Using PBE+D2 in Quantum ESPRESSO, we calculate the mean nearest-neighbour distance of 9 crystals that contain arsenic one after the other until one reaches 2.4610 Å within 0.0300 Å. The table below gives the known mean atomic mass of each candidate.

\begin{tabular}{lr}
\hline
candidate & mean atomic mass (u) \\
\hline
Al3As2N (P3m1) & 41 \\
LiAsSe2 (P4/mmm) & 60 \\
GaIn2Sb2As (Imm2) & 103 \\
KSr2AsCl2 (P-6m2) & 60 \\
Al2SbAs (R3m) & 63 \\
KSr2AsI2 (P-6m2) & 91 \\
Al4As3P (P-43m) & 45 \\
CdSnAs2 (R-3m) & 95 \\
Al3SbAs2 (P3m1) & 59 \\
\hline
\end{tabular}

For crystals that contain arsenic, previous results indicate that mean atomic mass and mean nearest-neighbour distance mostly rise together, so that a higher mean atomic mass points to a larger mean nearest-neighbour distance. This serves as a guide in the search.

1. For CdSnAs2, our first candidate, the calculation yields 2.7974 Å.
2. We are above the target and move to Al2SbAs, whose mean atomic mass of 63 u is lower. This gives 2.4991 Å.
3. The last two results, joined by a straight line, point to a mean atomic mass of about 59 u. Of the candidates left, Al3SbAs2 (59 u) comes closest, and its calculation returns 2.4766 Å.

With this crystal the search reaches its goal. It takes three runs in all.